Finding the share of Pb replaced by Sn at which GePb2C (R3m) reaches a target volume per atom

For GePb2C (R3m), the aim is to find the share of Pb replaced by Sn at which the volume per atom comes to 22.67 Å³, within 0.02 Å³, using PET-MAD-S 1.6 calculations in UPET. Only the settings 0, 25, 50, 75 and 100 % were available for the runs.

Starting at 0 %, the calculation gives 25.26 Å³.

A value that is too high at an end of the range leaves just one direction to go. So the search moves to 25 %. This run gives 23.23 Å³.

The last step went the right way but not far enough, so the next run is at 75 %, further on. It gives 22.61 Å³.

Between 25 % and 75 % the target must be reached, so a run is made at 50 %, giving 22.66 Å³.

The tolerance is satisfied at this point, which concludes the search.